# Finding the right shear strain between [010] and [001] for a chosen mean nearest-neighbour distance in Co2NiIr (Pmmm)

The task is to find the shear strain between [010] and [001] at which Co2NiIr (Pmmm) has a mean nearest-neighbour distance of 2.499 Å, within 0.001 Å, using PBE calculations in VASP. The calculations can only be run at a fixed set of settings: 0, +1.2, +2.4 and +3.6 %.

The first run, at 0 %, gives 2.502 Å.

With the first run at a limit of the range and its value too high, the remaining candidates all lie on one side. Trying +1.2 % next gives 2.499 Å.

With that, the target of 2.499 Å is met within the tolerance after two runs.